**Finding the biaxial strain in the (0001) plane at which AlGa4InP6 (R3) reaches a target electronic permittivity**

To find the biaxial strain in the (0001) plane that gives AlGa4InP6 (R3) an electronic permittivity of 9.07 (within 0.01), I ran a series of r2SCAN+D3(BJ) calculations in the unnamed code. Runs can be set up at -2, -1, 0, +1 and +2 %, but not at any setting other than these.

The first run, at 0 %, gives 8.93. That is too low, and from one run alone it is not clear which way to go, so a second run is made at +1 %. It gives 8.99.

From a straight line through the two most recent results, the target should be at about +2.3 %. The run at +2 %, as close as possible to that, gives 9.07. That falls within the tolerance around the target, which ends the search.